Which of 11 crystals that contain calcium has a volume per atom of 16.4 Å³, to within 0.3 Å³? Candidates are calculated one after another with PBE in VASP.

The values of the mean atomic mass, known beforehand for all candidates, are given in the table below.

| candidate | structure | mean atomic mass (u) |
|---|---|---|
| Ca2GeO4 | Pbam | 31.0 |
| Ca2ZrPbO6 | Fm-3m | 47.5 |
| Ca2Co5C4 | Fmmm | 38.4 |
| CaNi3Ge7 | R-3c | 65.9 |
| Ca3Li8Co4 | Fm-3m | 27.4 |
| CaPbO3 | cubic perovskite | 59.1 |
| CaNiAs | I4_1md | 57.9 |
| CaZn2AsP | P3m1 | 55.3 |
| CaIn2AsP | P6_3mc | 75.1 |
| CaZnCd2O4 | P-42m | 49.3 |
| Ca3Ti2SnO9 | Cm | 31.9 |

Earlier results for crystals that contain calcium show that those with a higher mean atomic mass mostly have a larger volume per atom. This trend guides the choice of the next candidate.

The first candidate is CaPbO3, whose volume per atom comes out as 15.3 Å³.

With the value too low, CaNi3Ge7 is chosen next for its higher mean atomic mass of 65.9 u. The calculation returns 16.3 Å³.

With this result inside the tolerance, the crystal sought has been found after two runs.